### Finding a crystal with a given volume per atom among crystals of two elements

We want a crystal among 13 crystals of two elements whose volume per atom is 25.576 Å³ to within 1.000 Å³. Each candidate is calculated separately with rev-vdW-DF2 in VASP.

The table lists the known mean atomic mass of every candidate.

```
candidate         mean atomic mass (u)
H2O (Cmc2_1)                       6.0
SnTe (NiAs type)                 123.2
HgCl2 (R-3m)                      90.5
W3N (P6_322)                     141.4
RuS2 (P6_3/mmc)                   55.1
InCl3 (P2_1/c)                    55.3
SiI4 (P-43m)                     107.1
AsS (rock salt)                   53.5
TeI (Aea2)                       127.2
PtI2 (P2_1/c)                    149.6
SnO (wurtzite)                    67.4
CrBr2 (P-1)                       70.6
AgF2 (Pbca)                       48.6
```

The choice follows a trend from earlier results for crystals of two elements: where the mean atomic mass is higher, the volume per atom is mostly larger as well. RuS2 is calculated first and gives 17.638 Å³. The value is too low. Moving to a higher mean atomic mass, we take HgCl2, whose mean atomic mass is 90.5 u, and obtain 25.871 Å³. This is the crystal the search was looking for. It took two runs.